Tuning the density of CoPt (P4/mmm) by pressure

The target is a density of 15.72 g/cm³ for CoPt (P4/mmm), to within 0.05 g/cm³. The setting varied is pressure, and each run uses PET-OMat-S in UPET 0.3.1. Runs exist for 0, 1.5, 3, 4.5 and 6 GPa only.

A first calculation at 1.5 GPa returns 15.85 g/cm³. The value so far is too high. Since pressure raises the density, the next setting is 0 GPa, on the side this points to. It gives 15.69 g/cm³. That result meets the target of 15.72 g/cm³ within the tolerance, so no further runs are needed. For exactly 15.72 g/cm³, interpolating between runs gives a setting of about 0.28 GPa.